Using SevenNet-0 in SevenNet, we work through 11 crystals of two elements, one at a time, in search of a maximum zone-centre phonon frequency without LO shift of 340 cm⁻¹ within 10 cm⁻¹.

For each candidate, the volume per atom is already known from earlier calculations:

```
candidate             volume per atom (Å³)
PtSi (P2_13)                        15.143
Ga2Pt (antifluorite)                18.033
ZrRu (CsCl type)                    17.685
Ba4Sb3 (I-43d)                      42.377
InHg (R-3m)                         27.384
NbN (NiAs type)                     10.952
GaSb (zinc blende)                  30.044
SrPb3 (Cu3Au type)                  32.016
Co2P (antifluorite)                 11.528
NiAs (NiAs type)                    14.441
MgRu2 (cubic Laves)                 16.135
```

The choice follows a trend from earlier results for crystals of two elements: where the volume per atom is larger, the maximum zone-centre phonon frequency without LO shift is mostly lower.

For the first candidate, NbN, the calculation yields 499 cm⁻¹. This is too high, so we turn to a crystal with a larger volume per atom: ZrRu, with 17.685 Å³, which gives 75 cm⁻¹. A straight line through the last two results puts the target at a volume per atom of about 13.477 Å³. Of the remaining candidates, NiAs comes closest, with 14.441 Å³, and gives 199 cm⁻¹. The result is too low. A smaller volume per atom points to Co2P, with 11.528 Å³, and the calculation gives 341 cm⁻¹. The result matches the target within the tolerance, which identifies this crystal as the one sought.